# Formation energy among crystals that contain tantalum

Among 13 crystals that contain tantalum, the one sought has a formation energy of -2.166 eV/atom, allowing 0.100 eV/atom. Its formation energy is obtained candidate by candidate with PBE in CP2K. The table lists the candidates with their known mean atomic masses.

```
candidate            mean atomic mass (u)
TaWSi2 (P4/mmm)                    105.24
LaTaO4 (R-3m)                       63.98
LuScTa2O8 (Imm2)                    59.15
Cs2LuTa2O8 (P4/mmm)                 71.59
NaLiTa2Ge2O10 (C2)                  43.57
TaNbC2 (Pmma)                       74.47
LiTaNbHO6 (R3)                      37.78
Ta3SnO6 (P6_3/mcm)                  75.76
ZrTa2Si6 (C222)                     69.07
Ta3Te4 (P6_3/m)                    150.46
TaRe2Mo (P2/m)                     162.33
KNaTaAsO6 (F-43m)                   41.40
TaV2BiO10 (P4)                      46.56
```

In earlier results for crystals that contain tantalum, crystals whose mean atomic mass is higher mostly had a higher formation energy. The search follows this rule within the family. For Cs2LuTa2O8, the first candidate, the calculation gives -2.474 eV/atom. With the result too low, Ta3SnO6 is chosen for its higher mean atomic mass of 75.76 u. It returns -2.217 eV/atom. That value meets the target of -2.166 eV/atom, so this crystal is the one looked for.